Which of 9 crystals of space group P6_3/mmc has an elastic constant C33 of 172.77 GPa, within 7.00 GPa? The elastic constant C33 is calculated with PBEsol in CP2K, one candidate at a time. Table of mean nearest-neighbour distances for the candidates, taken from earlier calculations:

```
candidate  mean nearest-neighbour distance (Å)
SiSn                                    2.4882
AlInSe3                                 2.5695
AlInS3                                  2.4236
Ta2PC                                   2.2903
SiGe                                    2.3845
AlInTe3                                 2.8001
Hf2SN2                                  2.2318
LaNbGe3                                 2.7336
Al                                      2.8389
```

For crystals of space group P6_3/mmc, a larger mean nearest-neighbour distance has mostly gone with a lower elastic constant C33 in earlier results. This guides the choice here.

1. First candidate: SiSn, elastic constant C33 118.95 GPa.
2. Going to a smaller mean nearest-neighbour distance because the value is too low: SiGe, mean nearest-neighbour distance 2.3845 Å, result 168.79 GPa.

This crystal meets the target of 172.77 GPa. Search ended after two runs.